The aim here is to find the strain along [0001] under uniaxial stress at which HfTi3AlN3 (P-3m1) has a density of 7.023 g/cm³, give or take 0.007 g/cm³. Each run uses LDA in VASP. The available settings are limited to 0, +1.2, +2.4 and +3.6 %.

We start at 0 %, which gives 7.116 g/cm³. So far the result is too high, and stretching a crystal usually lowers its density. That points to +2.4 %, and the run there gives 7.024 g/cm³. Close enough to 7.023 g/cm³, so no further runs are needed.